Search over strain along [010] under uniaxial stress for a target transverse strain of Ru2SiGe (P2_1)

Using UPET with PET-OMat-S, I looked for the strain along [010] under uniaxial stress at which the transverse strain of Ru2SiGe (P2_1) came to 0.58 %, allowing a deviation of 0.06 %. The set of settings open to calculation was -1.5, -0.75, +0.75 and +1.5 %, and nothing else.

I started at -0.75 %, which gave 0.29 %. Since a crystal that is stretched in one direction usually shrinks across it and the current value was too low, the next run went to -1.5 %. That run gave 0.58 %. That was within the tolerance of the target, so the search stopped there.